To find which of 13 crystals that contain boron has a band gap of 2.391 eV within 0.300 eV, calculations with PBE0@PBE in GPAW 26.7.0 were carried out candidate by candidate. Prior to these calculations, the structures were relaxed with PBEsol. The following table gives the known mean atomic mass of every candidate.

| candidate | structure | mean atomic mass (u) |
|---|---|---|
| B6Sb | R-3m | 26.7 |
| CaSnB2O6 | R-3 | 27.6 |
| AlBAsN | R3m | 31.7 |
| Al5BN6 | R3 | 19.1 |
| BPO4 | I-4 | 17.6 |
| MgAgBO3 | P6_3/mmc | 31.8 |
| K3Nb3B2O12 | P31m | 30.5 |
| Mg3B2O6 | Pnnm | 17.3 |
| BN | zinc blende | 12.4 |
| InBSbP | R3m | 69.6 |
| AlB3N4 | P-43m | 14.4 |
| AlGaB2As4 | P-42m | 52.3 |
| Al2B3N5 | C2 | 15.6 |

In the search, use was made of the tendency, seen in earlier results for crystals that contain boron, of a higher mean atomic mass to go mostly with a smaller band gap. The search was begun with Al5BN6, for which 6.439 eV was obtained. A crystal with a higher mean atomic mass was needed after this high value, and AlGaB2As4, at 52.3 u, was calculated, giving 1.954 eV. Too low a result led to the choice of a crystal with a lower mean atomic mass, namely MgAgBO3 (31.8 u), which yielded 3.140 eV. The search was concluded without a match. On the basis of the results obtained and the rule by which the search was guided, the sought crystal would be expected to have a mean atomic mass between 31.8 u and 52.3 u, but none of the remaining untried candidates falls in that range. The closest value found was that of AlGaB2As4, at 1.954 eV.